We want to find the strain along [111] under uniaxial stress at which GeC (zinc blende) has a minimum direct gap of 3.2 eV, to within 0.1 eV, using PBE calculations in CP2K. Calculations are available only at the following settings: 0, +1.2, +2.4 and +3.6 %.

A first calculation at 0 % yields 3.7 eV. Starting at the limit of the range, the first run gave too high a value. The remaining settings all lie on one side of it. Of these, +1.2 % comes next. Its run gives 3.6 eV. That moved in the right direction without reaching the target. A run further on, at +2.4 %, gives 3.4 eV. From a linear estimate based on the last two runs, the target should be reached near +3.6 %. The closest setting we can use is +3.6 %, and it yields 3.1 eV. The result lies within the tolerance of the target value, so no further runs are needed.